At what share of La replaced by Y does the lattice parameter a of LaS (rock salt) come to 5.763 Å, within 0.020 Å? Calculations with PBE in Quantum ESPRESSO 7.5 provide the answer. Only a fixed set of settings could be run, namely 0, 33.3, 66.7 and 100 %.

The starting point was 100 %, where the value came out as 5.527 Å. At the extreme setting used first, the result came out too low. This left settings on one side only, and the following run, at 33.3 %, gave 5.768 Å. With this value inside the tolerance, I ended the search, having made two runs.